## Tuning the volume per atom of Mg2ZnO3 (P-3m1): a search over strain along [0001] under uniaxial stress

Runs with revPBE+D3(BJ) in SIESTA are used to determine the strain along [0001] under uniaxial stress at which Mg2ZnO3 (P-3m1) has a volume per atom of 9.58 Å³, within 0.01 Å³. Results can only be obtained for 0, +1, +2 and +3 %.

A first run at 0 % yields 9.53 Å³. At this stage the result is too low. It is known that stretching a crystal usually gives it more volume, so the search moved to +2 %, which gave 9.65 Å³. A straight line through the last two runs reaches the target at about +0.8 %. The nearest available setting is +1 %, which gives 9.58 Å³. That is close enough to the target of 9.58 Å³, and the search stops after three runs.